For WSnSeS3 (P3m1), the task is to find the biaxial strain in the (0001) plane at which the volume per atom equals 20.567 Å³ to within 0.030 Å³. The runs below are PBE+D3(BJ) calculations done in the unnamed code. You may choose only among -2, -1, 0, +1 and +2 %, since no other settings can be run.

A first calculation at 0 % yields 20.252 Å³.

To correct a value that is too low, we use the fact that stretching a crystal usually gives it more volume. This leads to +2 %, and the run gives 20.587 Å³.

This is within the tolerance, so the search ends after two runs.

An interpolation between the runs places the exact value of 20.567 Å³ near +1.88 %.